## Matching a given density among crystals that contain hafnium

The aim is to find which of 14 crystals that contain hafnium has a density of 6.384 g/cm³, within 0.300 g/cm³. The density is calculated for one candidate at a time with SevenNet-0 in SevenNet 0.13.0. The table below lists each candidate together with its mean atomic mass, which is already known.

```
candidate   structure  mean atomic mass (u)
HfNb2N3          Immm                 67.72
Hf2Ag          I4/mmm                154.95
MgHfO3           C2/m                 50.16
Hf3TiN4         Pm-3m                 79.92
Ca2ZrHfO6       Fm-3m                 44.59
SrHf2PbO6       Fm-3m                 74.78
Hf3SnO8          Immm                 65.18
BaSrHfSnO6       P2/m                 61.81
SrSc2HfO6         R32                 45.20
ZrHfGeO6         P3m1                 48.70
Sr2ZrHfO6        Pmm2                 54.09
Hf2Pd          I4/mmm                154.47
HfVCN           I-4m2                 63.86
HfO2         fluorite                 70.16
```

Previous results for crystals that contain hafnium show mean atomic mass and density rising together in most cases, those with a higher mean atomic mass having a higher density. This was used to direct the search.

HfO2 is calculated first and gives 10.697 g/cm³. This result is too high, so a crystal with a lower mean atomic mass is taken next: Ca2ZrHfO6, with 44.59 u. It gives 5.243 g/cm³. A linear estimate from the last two results places the target near a mean atomic mass of 49.94 u. The closest remaining candidate is MgHfO3 (50.16 u), which gives 6.292 g/cm³. This crystal is therefore the one sought.